**Screening crystals that contain aluminium for a particular Young's modulus**

Here, 13 crystals that contain aluminium are candidates for a Young's modulus of 275.5 GPa, with a tolerance of 9.0 GPa. Their Young's moduli are calculated singly with PBEsol, run in VASP, until one fits.

Previous calculations have established the formation energy of all the candidates, which are summarised in the table below.

| candidate | structure | formation energy (eV/atom) |
|---|---|---|
| Al3CuPt | P3m1 | -0.6071 |
| Al3AsN2 | P3m1 | -0.7839 |
| Y2ScAlN4 | Cmmm | -1.5513 |
| AlCd2AgSe4 | I-42m | -0.5668 |
| Al3In2BN6 | P1 | -0.8810 |
| SrAlSiH | P3m1 | -0.4709 |
| Al4Ga2Sb3As2P | Pm | -0.2152 |
| GaAl3As4 | Pmm2 | -0.1223 |
| Al2Ru | I4/mmm | -0.6639 |
| AlGa3Sb2As2 | Pm | -0.2159 |
| AlIn3As4 | Pmm2 | -0.2498 |
| Al3InP4 | P-4m2 | -0.4714 |
| TaAlPb2O6 | P4/mmm | -2.3056 |

For crystals that contain aluminium, earlier work suggests a general tendency: where the formation energy is higher, the Young's modulus is mostly lower. The search makes use of this.

The first calculation, for SrAlSiH, yields 102.7 GPa. The last result lies below the target, which points to a crystal with a lower formation energy. Y2ScAlN4, at -1.5513 eV/atom, produces 294.8 GPa. Too high, then. Moving to a higher formation energy leads to Al3In2BN6 (-0.8810 eV/atom), for which the calculation returns 275.0 GPa. This crystal fulfils the requirement, and no further candidates need to be examined.